To identify which of 15 crystals of space group R3m has a minimum direct gap of 0.39 eV within 0.09 eV, we compute the minimum direct gap of individual candidates sequentially with LDA in CP2K.

The mean atomic mass of each candidate, already known, is listed below.

| candidate | mean atomic mass (u) |
|---|---|
| Zn5Se4S | 67 |
| ScAlO3 | 24 |
| AlIn4P5 | 64 |
| AlBAs2 | 47 |
| InBiTeSe2 | 122 |
| Al5Sb4As | 70 |
| ScBN2 | 21 |
| GePbAsP | 96 |
| Al4InSb5 | 83 |
| Si7Ge | 34 |
| Al2Ga3Sb5 | 87 |
| Zn3CdSe3S | 72 |
| Al4As3P | 45 |
| GaBSbAs | 69 |
| MgCd3HgS5 | 72 |

Within crystals of space group R3m, a higher mean atomic mass has mostly been found together with a smaller minimum direct gap in previous results, and this observation informs which candidate is examined next. The initial candidate, Al5Sb4As, returns a minimum direct gap of 0.54 eV. The result being too high, the search proceeds to Zn3CdSe3S, whose mean atomic mass of 72 u is higher. It returns 1.05 eV. Contrary to the rule of thumb, Zn3CdSe3S moved the result away from the target. Evidently the mean atomic mass does not account for everything, and the search goes on. With the result too high, GePbAsP is selected for its higher mean atomic mass (96 u). Its calculated value is 0.68 eV. The linear estimate based on the preceding two results gives a mean atomic mass of roughly 115 u. We therefore calculate InBiTeSe2 (122 u), the closest remaining candidate, and obtain 0.40 eV. Its result meets the target of 0.39 eV, so this is the crystal that was looked for.